The problem is to find which of 13 crystals of three elements has an effective electron mass of 1.0 mₑ, within 0.1 mₑ. The effective electron mass is calculated with PBEsol in CP2K, for one candidate at a time. All structures entered the calculations in the form obtained from an earlier relaxation with PBE. For each candidate, the minimum direct gap has already been calculated. The table gives these values.

```json
[
  {"candidate": "ZrTiO4", "structure": "C2/m", "minimum direct gap (eV)": 2.8},
  {"candidate": "MgSiO3", "structure": "R3c", "minimum direct gap (eV)": 4.8},
  {"candidate": "Al5Sb4As", "structure": "Imm2", "minimum direct gap (eV)": 0.9},
  {"candidate": "Cs3NbO8", "structure": "I-42m", "minimum direct gap (eV)": 2.9},
  {"candidate": "Li8SnO6", "structure": "R-3", "minimum direct gap (eV)": 3.7},
  {"candidate": "Al6GaAs7", "structure": "R3m", "minimum direct gap (eV)": 1.1},
  {"candidate": "LuY3O6", "structure": "R3", "minimum direct gap (eV)": 4.4},
  {"candidate": "HfSnS4", "structure": "Pc", "minimum direct gap (eV)": 0.7},
  {"candidate": "YAlN2", "structure": "C2/m", "minimum direct gap (eV)": 2.0},
  {"candidate": "Zr3HfO8", "structure": "Pmm2", "minimum direct gap (eV)": 4.2},
  {"candidate": "LuSc3O6", "structure": "R3", "minimum direct gap (eV)": 4.2},
  {"candidate": "HfSiO4", "structure": "C2", "minimum direct gap (eV)": 4.9},
  {"candidate": "MgZrO3", "structure": "I4/mcm", "minimum direct gap (eV)": 1.9}
]
```

The choice is guided by a tendency seen in earlier results for crystals of three elements: a larger minimum direct gap mostly goes with a larger effective electron mass.

Starting with Zr3HfO8, we obtain 0.8 mₑ.

The value lies below the target, which points to a crystal with a larger minimum direct gap. For MgSiO3, with 4.8 eV, the result is 0.4 mₑ.

The rule of thumb fails for MgSiO3, whose result lies further from the target. Other factors besides the minimum direct gap must play a part. We continue the search. As the result is too low, we proceed to HfSiO4, whose minimum direct gap of 4.9 eV is larger. The calculation gives 1.0 mₑ.

The value is within the tolerance of the target, and this crystal is the one sought.